Finding the strain along [0001] under uniaxial stress that gives CdS (wurtzite) a target volume per atom

For CdS (wurtzite), I searched for the strain along [0001] under uniaxial stress that brings the volume per atom to 24.708 Å³ ± 0.020 Å³. All runs used PBEsol in VASP. Calculations can be carried out at -2.4, -1.2, 0, +1.2 and +2.4 % and at no other setting.

I started at 0 % and obtained 24.817 Å³. The last value was too high. Because stretching a crystal usually gives it more volume, I chose -2.4 % for the next run, and it gave 24.610 Å³. From a straight line through the last two runs I expected the target near -1.3 %. The run at -1.2 %, the nearest setting, gave 24.714 Å³. The result lies within the tolerance of the target, so no further runs are needed.